This section searches 12 crystals of space group P-6m2 for a density of states near the Fermi level of 0.72 states/eV per atom, with a tolerance of 0.05 states/eV per atom. The density of states near the Fermi level of each candidate is computed in turn with GPAW at the PBEsol level. Before the calculations, the structures were relaxed using LDA. The following table gives the known mean atomic mass of every candidate.

| candidate | mean atomic mass (u) |
|---|---|
| Pt9Re | 194 |
| Ru9Re | 110 |
| Ti2Nb3N5 | 44 |
| InTlCo4 | 92 |
| VCu2BrN2 | 48 |
| Hf2Nb3N5 | 71 |
| Al6NiCu | 36 |
| MnFe3 | 56 |
| GaInCo4 | 70 |
| Fe9Re | 69 |
| Pd9Re | 114 |
| TaCu2BrN2 | 69 |

The choice was guided by earlier results for crystals of space group P-6m2, in which a higher mean atomic mass mostly comes with a higher density of states near the Fermi level.

For the first candidate, Ti2Nb3N5, the result is 0.48 states/eV per atom. The result is too low, so a crystal with a higher mean atomic mass is chosen next: Fe9Re, with 69 u. It gives 1.14 states/eV per atom. A straight line through the last two results puts the target at a mean atomic mass of about 53 u. Of the candidates left, MnFe3 comes nearest, with 56 u, and it gives 1.13 states/eV per atom. Since the value is too high, the next candidate should have a lower mean atomic mass. VCu2BrN2 (48 u) is chosen and gives 0.71 states/eV per atom. The result matches the target of 0.72 states/eV per atom, so this is the crystal sought. The search took four runs.